# Search for the share of P replaced by Sb that gives GaP (wurtzite) a target volume per atom

At which share of P replaced by Sb does GaP (wurtzite) have a volume per atom of 22.2 Å³? A deviation of up to 0.4 Å³ is accepted. The search uses PBEsol calculations run in VASP 6.6.1. No runs can be made at settings other than 0, 25, 50, 87.5 and 100 %.

The search starts at 50 %. The result is 24.0 Å³.

This is above the target. A second point is needed to see the trend. It is taken at 100 % and gives 28.5 Å³.

By a straight line through the last two points, the target lies near 30 %. 25 % is the nearest setting available. It yields 21.9 Å³.

The target of 22.2 Å³ is met within the tolerance. The search stops here.